## Finding a crystal with a given phonon-limited resistivity at 300 K among crystals that contain tellurium

The question was which of 11 crystals that contain tellurium had a phonon-limited resistivity at 300 K of 55 μΩ cm, within 1 μΩ cm. We calculated the phonon-limited resistivity at 300 K one candidate at a time, with PBEsol in the unnamed code. The table below gave the Fermi velocity for every candidate, taken from earlier calculations.

| candidate | structure | mean Fermi velocity (×10⁵ m/s) |
|---|---|---|
| InTe | rock salt | 10.100 |
| Sc2GeTe | R-3m | 5.870 |
| PtTe2 | CdI2 type | 5.760 |
| GaTe | rock salt | 11.817 |
| YTe | WC type | 2.726 |
| LaTe | rock salt | 6.363 |
| RhTe | NiAs type | 5.675 |
| Sc2TeSe | R-3m | 3.373 |
| PtTe | NiAs type | 6.682 |
| PdTeSe | P3m1 | 5.900 |
| Sc2AsTe | R-3m | 4.928 |

We relied on a trend from earlier results for crystals that contain tellurium: a higher Fermi velocity mostly came with a lower phonon-limited resistivity at 300 K.

We started with PtTe, which gave 24 μΩ cm.

Since the result was below the target, we moved to a lower Fermi velocity and took YTe (2.726 ×10⁵ m/s), which gave 56 μΩ cm.

So this crystal was the one, and the search ended.